Picking one of the films with (010) faces by its electron affinity

Here we search 12 films with (010) faces for an electron affinity of 3.2 eV. The tolerance is 0.1 eV. We calculate one candidate after the other with LDA in CP2K. Before these calculations, the structures had been relaxed with PBEsol.

From earlier calculations, each candidate has a known band gap. The table collects them.

| candidate | crystal structure | film | band gap (eV) |
|---|---|---|---|
| Cd2SnO4(010) | Pbam | 14.9 Å | 0.48 |
| ZnGeN2(010) | P2_1/c | 12.7 Å | 1.62 |
| MgSiN2(010) | Pna2_1 | 6.5 Å | 2.66 |
| CaZrS3(010) | Pnma | 7.4 Å | 1.31 |
| La2MgTiO6(010) | P2_1/c | 11.1 Å | 2.92 |
| B2AsN(010) | C2/m | 6.6 Å | 0.36 |
| Ga5InAs6(010) | Cm | 6.1 Å | 0.20 |
| Si2N2O(010) | Cmc2_1 | 11.0 Å | 3.41 |
| Al3InBi3As(010) | Cm | 4.4 Å | 1.31 |
| ZrTiO4(010) | Pc | 9.9 Å | 3.49 |
| In3Sb2P(010) | Imm2 | 6.7 Å | 0.24 |
| Sb4Te3Se3(010) | C2/m | 8.3 Å | 0.79 |

Earlier results for films with (010) faces show that those with a larger band gap mostly have a smaller electron affinity. We use this to guide the choice.

We start with Ga5InAs6(010). The result is 4.9 eV.

The result is too high. We move to a larger band gap and take MgSiN2(010) (2.66 eV). It gives 3.2 eV.

So the search ends here, after two runs. This is the crystal we wanted.